The aim of this numerical experiment is to find the pressure at which the band gap of CsKICl (P4/mmm) reaches 4.291 eV, within 0.007 eV, using WC calculations in SIESTA. The setup permits computations at 0, 0.5, 1 and 2 GPa, and no further settings are included in the series.

A first calculation at 0 GPa gives a value of 4.222 eV.

With the first run placed at the outermost setting and its result below the target, every remaining candidate lies on one side. The next step is 0.5 GPa, and it gives 4.251 eV.

Drawing a straight line through the two most recent results, we estimate that the target is reached near 1.19 GPa. We therefore run at 1 GPa, the closest available setting, and obtain 4.275 eV.

The change moved the value toward the target without reaching it. The next run is therefore made further on, at 2 GPa, and yields 4.312 eV.

Since 1 GPa and 2 GPa are adjacent settings whose results bracket the target of 4.291 eV, and neither result falls within the tolerance, the search closes without success. The best available choice is 1 GPa, at 4.275 eV, and the straight line joining the two results meets the target at about 1.43 GPa.